We want the share of Ge replaced by Zr at which the lattice parameter c of Si3Ge3N8 (Pm) reaches 8.1577 Å, within 0.0100 Å, and we find it with MACE-MPA-0 calculations in MACE 0.3.16. We can only run calculations at 0, 33.3, 66.7 and 100 %, so those are the settings we have to work with.

Our first try is at 66.7 %, and it comes out at 8.0296 Å. That is too low, and one run doesn't tell us which way to go, so we try 0 % next, which gives 7.8667 Å. We move away from the target with that step. So we turn around and try 100 %, which gives 8.1618 Å. This one lands close enough to 8.1577 Å, inside the tolerance, and the search ends.